Which of 9 crystals that contain iridium has a longitudinal speed of sound of 3.5 km/s, within 0.1 km/s? The longitudinal speed of sound is calculated for one candidate at a time with r2SCAN in the unnamed plane-wave code. The volume per atom of each candidate is known from previous calculations:

```
candidate   structure  volume per atom (Å³)
IrSb3            Im-3                 25.36
Ir3RuO8          Immm                 10.56
IrP3             Im-3                 16.26
CoNi2IrSi8       R-3m                 13.39
IrAs3            Im-3                 19.29
TiAlIrRu         P4mm                 13.97
NbIr           P4/mmm                 15.85
IrSn           P6/mmm                 19.80
IrBi3            Im-3                 28.75
```

Trend from earlier results, limited to crystals that contain iridium: larger volume per atom, mostly lower longitudinal speed of sound. Candidates are picked accordingly. Run 1 is IrAs3. Its longitudinal speed of sound is 5.5 km/s. To bring the value down, IrBi3 is taken next, with a larger volume per atom of 28.75 Å³. It gives 3.5 km/s. This is the crystal sought, and the search ends.